## Which pressure puts the change in volume per atom of Ta2ZnO6 (C2/m) where we want it

At what pressure does Ta2ZnO6 (C2/m) reach a change in volume per atom of -8.617 %, to within 0.600 %? Calculations with PBEsol in SIESTA can settle this. The settings available are 5, 10, 15 and 20 GPa. No other values can be run.

At 10 GPa the result is -7.002 %. Too high, but a single run doesn't show the trend. A second run at 15 GPa gives -9.987 %. Neither 10 GPa nor 15 GPa is within the tolerance, although the target of -8.617 % sits between their results and no setting lies between them. The closest result belongs to 15 GPa: -9.987 %. A linear estimate places the target at about 12.7 GPa.